**Mean nearest-neighbour distance of WSe2 (P6_3/mmc) as a function of biaxial strain in the (0001) plane**

This entry tracks a search over biaxial strain in the (0001) plane for WSe2 (P6_3/mmc). The target is a mean nearest-neighbour distance of 2.5554 Å within 0.0007 Å, and each run uses rev-vdW-DF2 in VASP. Available settings for the runs: 0, +0.75, +1.5 and +2.25 %, and no others.

Run 1, at 0 %, comes out at 2.5460 Å. Because stretching a crystal usually moves its atoms apart, a value that is too low means stepping toward +0.75 %. Result: 2.5507 Å.

A straight line through the last two runs reaches the target near +1.50 %. The nearest available setting is +1.5 %, which gives 2.5556 Å. This meets the tolerance. Search finished.